The target for AlTe (single layer) is a mean nearest-neighbour distance of 2.5551 Å, within 0.0010 Å. The setting to find is the share of Al replaced by Ga, and r2SCAN calculations in VASP are used for it. Calculations can be done at 0, 25, 50, 75 and 100 % and at no other setting.

The first run, at 25 %, gives 2.5868 Å.

That is too high. One run alone does not tell which way to go, so the next is at 75 %. It gives 2.5553 Å. Close enough to the target of 2.5551 Å. The search ends after two runs.